**Strain along [1-100] under uniaxial stress required for a given mean nearest-neighbour distance of ZrTiCN (R3m)**

The aim is to find the strain along [1-100] under uniaxial stress at which ZrTiCN (R3m) has a mean nearest-neighbour distance of 2.1743 Å, within 0.0020 Å. The mean nearest-neighbour distance is calculated with PBEsol in VASP 6.6.1. For this search, runs are limited to -2.4, -1.6, -0.8 and 0 %.

Run 1 is made at 0 %. Result: 2.1961 Å. The current value is too high. Since stretching a crystal usually moves its atoms apart, the next run moves to -0.8 %, which gives 2.1856 Å. By a linear estimate through the last two points, the target lies at about -1.66 %. The next run uses -1.6 % and yields 2.1754 Å. With this result inside the tolerance of the target, the search is complete.